The task is to find, among 10 crystals that contain gallium, a crystal whose band gap is 0.388 eV, allowing a deviation of 0.080 eV. We calculate the candidates one after another with PBE in CP2K 2026.2. It should be mentioned that the crystal structures were taken from an earlier relaxation with r2SCAN. We already know the mean atomic mass of all candidates. It is listed below.

```
candidate     structure  mean atomic mass (u)
CeGa6Pd          P4/mmm                    83
AlGa2InO6            Cm                    38
Al4GaSb3As2          Cm                    69
Sr6GaBiO2        P4/mmm                    84
GaInO3         P6_3/mmc                    47
Lu2Ga8Cu         P4/mmm                    88
Ba3Sr3GaBiO2      P-4m2                    99
AlGaIn6Se8         Amm2                    89
Sc3Al2GaN6           Cm                    29
GaInSe2            I222                    86
```

Within crystals that contain gallium, earlier results show that the band gap is mostly smaller when the mean atomic mass is higher. This observation guides the choice that follows.

A first calculation is made for Sr6GaBiO2. The result is 0.000 eV.

The result falls short of the target. Following the rule of thumb, we move to a lower mean atomic mass and calculate Al4GaSb3As2, whose mean atomic mass is 69 u. The result is 0.427 eV.

This crystal therefore meets the target of 0.388 eV, and the search is complete. It took two runs.